# The density of states near the Fermi level of NiSb (NiAs type) as a function of biaxial strain in the (0001) plane

The question here concerns NiSb (NiAs type): for what biaxial strain in the (0001) plane is its density of states near the Fermi level equal to 0.607 states/eV per atom, within 0.007 states/eV per atom? I address it with PBEsol, as implemented in SIESTA. The available data are limited to the settings -2, -1, 0, +1 and +2 %.

I started the search at 0 %, where the value comes out as 0.543 states/eV per atom. Being below the target, this result calls for a second run to establish the direction. At +1 % I obtain 0.577 states/eV per atom. From the last two runs, a linear estimate puts the target at roughly +1.9 %. At +2 %, the nearest available setting, the result is 0.603 states/eV per atom. With this result inside the tolerance, no further runs are needed. The search took three runs.